Search among films with (001) faces for a set electron affinity

Goal: among 10 films with (001) faces, find one with an electron affinity of 4.196 eV (tolerance 0.100 eV). Each candidate is calculated separately in GPAW 26.7.0 at the HSE06@PBE level. The crystal structures were relaxed beforehand with r2SCAN. Earlier calculations give the band gap of each candidate:

| candidate | crystal structure | film | band gap (eV) |
|---|---|---|---|
| Si3Sn(001) | Cmcm | 4.0 Å, H-capped | 2.7 |
| LuAgSe2(001) | P2_12_12_1 | 20.1 Å | 2.2 |
| ZnS(001) | P4_2/mnm | 11.4 Å | 3.6 |
| Al4GeO8(001) | C2/m | 15.2 Å | 3.9 |
| MgC2(001) | I4/mmm | 16.9 Å | 3.2 |
| NaH(001) | rock salt | 12.0 Å | 4.1 |
| BeO(001) | P4_2/mnm | 13.4 Å | 7.1 |
| In2O3(001) | C2/m | 19.8 Å | 2.3 |
| ZrHfO4(001) | P-42_1m | 6.4 Å | 5.9 |
| YAsO4(001) | I4_1/a | 8.4 Å | 5.8 |

For films with (001) faces, earlier results link a larger band gap with a smaller electron affinity in most cases. Candidates are picked with this in mind.

Run 1 is Al4GeO8(001). Result: 3.946 eV.

The result lies below the target. The next candidate therefore has a smaller band gap: ZnS(001), at 3.6 eV, which gives 3.290 eV.

For ZnS(001) the value went the wrong way. The band gap alone does not decide the outcome. To bring the value up, Si3Sn(001) is chosen (band gap 2.7 eV, smaller). Result: 2.684 eV.

Si3Sn(001) does not fit the trend and moves the value away from the target. The band gap cannot be the whole story. To bring the value up, LuAgSe2(001) is chosen (band gap 2.2 eV, smaller). Result: 4.134 eV.

Match found. The search ends with this crystal.